The goal is to find the share of Gd replaced by Y that brings the formation energy of Gd3SbC (Pm-3m) to -0.6631 eV/atom, with a tolerance of 0.0020 eV/atom. Each run is a PBE calculation in VASP. The available runs cover 0, 33.3, 66.7 and 100 %, and no other settings.

At 100 %, the first calculation gives -0.6914 eV/atom. Our first run sat at the end of the range of settings, and its value came out too low. Only settings on one side remain, so we try 33.3 % next, which gives -0.6666 eV/atom. The direction was right, the step too small. At 0 %, further along, the result is -0.6579 eV/atom. So 0 % and 33.3 % bracket the target of -0.6631 eV/atom, yet neither result is close enough. The nearer one is 33.3 %, giving -0.6666 eV/atom. If we draw a straight line between the two results, it reaches the target at roughly 20 %.